One candidate at a time, calculations with PBEsol in VASP determine the minimum optical phonon frequency until one of 16 crystals that contain magnesium gives 217.44 cm⁻¹ within 6.00 cm⁻¹.

The table below lists the volume per atom for each candidate, taken from earlier calculations.

```
candidate	structure	volume per atom (Å³)
MgSiP2	P3m1	21.14
MgSc2HfO6	R3	11.46
MgScPtSi	P6_3mc	17.30
MgHfB2O6	R-3	9.73
MgZn2BeTe4	P3m1	27.74
Mg3AsP	Pmm2	22.74
MgMnCd2S4	Pm	23.23
MgZn2CdS4	I-42m	21.33
MgZn3Te2Se2	P3m1	26.22
La2MgTl	Heusler	29.79
Sr2Mg3As2O2	I4/mmm	18.46
MgBe3O4	Pm	8.05
LaMgBN	P4/nmm	15.40
Mg2Zn3CdO6	R3	12.49
MgGa2Se4	I-42m	24.69
BaMg2Tl	Heusler	27.76
```

For crystals that contain magnesium, earlier results link a larger volume per atom to a lower minimum optical phonon frequency in most cases. The choice of the next candidate follows this trend. The first result, for Mg3AsP, is 105.28 cm⁻¹. The value is too low, so MgBe3O4, with a smaller volume per atom of 8.05 Å³, comes next and gives 220.55 cm⁻¹. This crystal is the one the search looks for, so the search stops here.